**Finding a target elastic constant C13 among crystals of space group R3m that contain phosphorus**

Question: which of 12 crystals of space group R3m that contain phosphorus has an elastic constant C13 of 42.01 GPa, within 2.00 GPa? Method: PET-OMat-S in UPET, one candidate per run. The mean nearest-neighbour distances of the candidates come from earlier calculations. They are as follows.

```
candidate   mean nearest-neighbour distance (Å)
Al4SbAs2P                                 2.473
In5Sb2As2P                                2.690
In7AsP6                                   2.585
ZnRhP2                                    2.285
AlIn4As2P3                                2.553
In7As6P                                   2.657
In5As4P                                   2.649
Ti2AlPd2P                                 2.544
Ga2In3P5                                  2.469
AlB3As2P2                                 2.062
In2Ni3PBr                                 2.353
InBSbP                                    2.201
```

The choice is guided by earlier results for crystals of space group R3m that contain phosphorus. In these, a larger mean nearest-neighbour distance mostly comes with a lower elastic constant C13.

The first run is for In7AsP6. Its elastic constant C13 is 29.94 GPa. This is too low. A crystal with a smaller mean nearest-neighbour distance is next: Ga2In3P5, with 2.469 Å. It gives 32.74 GPa. A linear estimate from the last two results gives a mean nearest-neighbour distance of about 2.085 Å. The closest remaining candidate is AlB3As2P2, at 2.062 Å. The result is 84.27 GPa. By a straight line through the last two results, the target lies at a mean nearest-neighbour distance of about 2.396 Å. Among those not yet calculated, In2Ni3PBr is closest, with 2.353 Å. Its result is 45.54 GPa. Search closed without a match after four runs. The results so far and the search rule put the wanted mean nearest-neighbour distance between 2.353 Å and 2.469 Å. No untried candidate has a mean nearest-neighbour distance in that interval. The closest result was that of In2Ni3PBr, at 45.54 GPa.